The target is a density of 7.02 g/cm³ for TaNbPdSe6 (Cm), to within 0.02 g/cm³. Runs with rVV10 in the unnamed code at different values of the biaxial strain in the (001) plane are used to locate it. The available settings for this search are -1.5, -0.75, 0, +0.75 and +1.5 %, so the answer has to be taken from these alone.

The initial setting is +0.75 %, and it gives 6.76 g/cm³.

With the value too low, the choice of the next setting follows from the fact that stretching a crystal usually lowers its density. Accordingly, -0.75 % is tried next, and it yields 6.93 g/cm³.

A straight line through the last two runs reaches the target at about -1.54 %. The nearest available setting is -1.5 %, which gives 7.02 g/cm³.

The result is close enough to the target of 7.02 g/cm³, and the search stops after three runs.